At which pressure does the density of InP (zinc blende) come to 4.71 g/cm³, within 0.04 g/cm³? I answered this with r2SCAN calculations in the unnamed plane-wave code. Runs can be done at 0, 2.1, 4.5 and 15 GPa and at no other setting.

The search began at 15 GPa, with a result of 5.49 g/cm³. The value so far is too high. Since pressure raises the density, I moved to 2.1 GPa, which gave 4.83 g/cm³. Drawing a straight line through the last two results, I expected the target near -0.2 GPa. The closest setting I could use was 0 GPa, which gave 4.70 g/cm³. Since this lies within the tolerance, no further runs were needed. The search took three runs in total.

The runs described above appear in the table below, earliest first.

```
pressure (GPa)  density (g/cm³)
15                         5.49
2.1                        4.83
0                          4.70
```